A search among zirconium vacancies for a target defect formation energy

Among 10 zirconium vacancies, one with a defect formation energy of 2.438 eV within 0.100 eV is sought. Candidates are calculated one after the other with PET-OMat-S using UPET. For each candidate, the outward shift of the neighbours has been determined in previous calculations, as summarised in the table below.

```
candidate   crystal structure                                      defect  mean outward shift of neighbours (Å)
Zr2Ta5C7                 C2/m                Zr vacancy, cell of 27 atoms                                  0.01
Zr4HfC2N3                R-3m  Zr vacancy (site 2 of 2), cell of 29 atoms                                  0.12
Zr6HfC2N5                  Cm  Zr vacancy (site 5 of 6), cell of 27 atoms                                  0.10
ZrWN2                   P-6m2                Zr vacancy, cell of 31 atoms                                 −0.10
Zr2Ag                  I4/mmm                Zr vacancy, cell of 26 atoms                                 −0.03
Zr2CuSb3                P-4m2                Zr vacancy, cell of 23 atoms                                 −0.03
ZrSeO                  P4/nmm                Zr vacancy, cell of 23 atoms                                  0.21
ZrHf2MoPb2               Immm                Zr vacancy, cell of 35 atoms                                 −0.08
Zr4AlGaC2               P-6m2  Zr vacancy (site 2 of 2), cell of 31 atoms                                  0.15
ZrTiNbN3                 Imm2                Zr vacancy, cell of 29 atoms                                  0.04
```

Earlier results for zirconium vacancies show that those with a larger outward shift of the neighbours mostly also have a higher defect formation energy. This tendency guides the choice of candidates here.

Starting with the Zr vacancy in ZrSeO, the calculated defect formation energy is 7.533 eV.

Since the result exceeds the target, the next candidate is chosen with a smaller outward shift of the neighbours. This is the Zr vacancy in ZrHf2MoPb2, with an outward shift of the neighbours of −0.08 Å, and its calculation yields 2.073 eV.

Since the result falls short of the target, the next candidate is chosen with a larger outward shift of the neighbours. This is the Zr vacancy in Zr2Ag, with an outward shift of the neighbours of −0.03 Å, and its calculation yields 2.461 eV.

As this value is within the tolerance of the target, the search is concluded, and this crystal is the one sought.